Problem: which of the 13 crystals of space group Cmc2_1 has an effective electron mass of 0.450 mₑ, to within 0.030 mₑ? The effective electron mass is calculated with PBEsol in VASP, one candidate at a time.

Earlier calculations give the minimum direct gap of each candidate, listed below.

```
candidate,minimum direct gap (eV)
In2BN3,1.2
K2S3,1.3
Ag5SbS4,0.6
Li2PbO3,1.1
Cs2S3,1.4
Ag5BiS4,0.5
Ti2N2O,2.2
YTaO4,3.8
Mg2PN3,4.3
Ag2GeS3,0.6
Mg3Hf2O7,4.5
Ga3P2N,1.7
Rb2S3,1.4
```

For crystals of space group Cmc2_1, earlier results show the effective electron mass is mostly larger where the minimum direct gap is larger. That points the way.

First, Cs2S3: 0.657 mₑ. Too high, so Ag5SbS4 is tried next, with its smaller minimum direct gap of 0.6 eV. Result: 0.186 mₑ. The linear estimate for the minimum direct gap is about 1.0 eV. The nearest candidate left is Li2PbO3 (1.1 eV), giving 0.452 mₑ. This is the crystal we were looking for, so the search ends here.